One of 12 crystals that contain arsenic with a formation energy of -1.93 eV/atom, within a tolerance of 0.05 eV/atom, is sought. The candidates are calculated in turn with PBE+U, using VASP. Earlier calculations provide the volume per atom for every candidate. These values are collected in the following table.

| candidate | structure | volume per atom (Å³) |
|---|---|---|
| Gd6Ir6As17 | I-43m | 21.0 |
| Sr11Eu3Sn3As12 | R3 | 30.1 |
| GdCo5As2P | Cmcm | 13.9 |
| EuNiAs | P6_3/mmc | 21.2 |
| La3GdCu5As8 | Amm2 | 20.0 |
| VNiAsO5 | C2/c | 12.2 |
| VAg2AsO6 | P-1 | 14.1 |
| Gd5Ni6Pd3As7 | P-6 | 17.5 |
| CsMnAs3O9 | R3 | 20.0 |
| Na2Mn3AsO8 | R-3m | 11.9 |
| Li6Eu6As17 | I-43m | 23.7 |
| KMn2As2O8 | R-3 | 15.8 |

The selection makes use of the observation, from earlier results for crystals that contain arsenic, that a larger volume per atom is mostly accompanied by a higher formation energy.

The first candidate is VNiAsO5, for which a formation energy of -1.87 eV/atom is obtained.

To lower the result, a crystal with a smaller volume per atom is required, and Na2Mn3AsO8, with 11.9 Å³, is selected. It gives -1.93 eV/atom.

Since this value lies within the tolerance, the crystal is identified as the one that was sought, two runs having been made in all.